## Determination of the pressure at which CoPtW2 (Pmm2) attains a specified lattice parameter a

The question considered is which pressure brings the lattice parameter a of CoPtW2 (Pmm2) to 2.700 Å, with a tolerance of 0.001 Å. It is answered by r2SCAN calculations in VASP. Results exist for the settings 0, 2, 4 and 8 GPa only. Intermediate settings were not computed.

At 8 GPa, the initial calculation yields 2.679 Å. As pressure usually shortens the lattice parameters, and the value obtained so far was too low, the search continued with 2 GPa. The result was 2.694 Å. On a straight line through the last two results, the target lies at approximately -0.4 GPa. At 0 GPa, the closest available setting, the value is 2.700 Å. This value lies within the tolerance of the target, and the search stops after three runs.